Question: at which pressure does TiSi2 (Fddd) reach a transverse speed of sound of 5.18 km/s, to within 0.01 km/s? The answer comes from PET-OMAD-S calculations run in UPET 0.3.1. The available runs cover 0, 4, 8 and 12 GPa, and nothing in between or beyond.

A first calculation at 8 GPa comes out at 5.10 km/s. Too low so far. To see which way the value moves, we add a run at 0 GPa, which gives 4.94 km/s. From the last two runs, a linear estimate gives roughly 12.0 GPa. The next run is at 12 GPa, the nearest available, and gives 5.18 km/s. This lands within the tolerance around the target of 5.18 km/s, so no further runs are needed.